The biaxial strain in the (0001) plane at which the in-plane stress of Mo4Te3SeS4 (P3m1) equals 2.109 GPa within 0.200 GPa is sought. Calculations are carried out with rev-vdW-DF2 in VASP. Only the settings -1, -0.5, +0.5 and +1 % are available for runs.

At -0.5 %, a value of -1.051 GPa is obtained in the first run. The value obtained so far is too low. Since more stretching needs more tensile stress, the next run is made with +1 %, which gives 2.077 GPa. The search therefore ends, the target of 2.109 GPa having been reached within the tolerance after two runs.